Calculations with PBEsol, run in VASP, are used here to find the pressure that brings the lattice parameter c of CoRhAs (P-62m) to 3.5013 Å within 0.0030 Å. The calculations can only be run at a fixed set of settings: 0, 2, 4 and 6 GPa.

A first calculation is made at 0 GPa. It returns 3.5185 Å.

It is well established that pressure usually shortens the lattice parameters. Given that the current value is too high, 4 GPa is the natural next choice, and it yields 3.4828 Å.

Drawing a straight line through the last two results points to roughly 1.9 GPa. The closest setting on offer, 2 GPa, yields 3.5003 Å.

With that, the target of 3.5013 Å is met within the tolerance after three runs.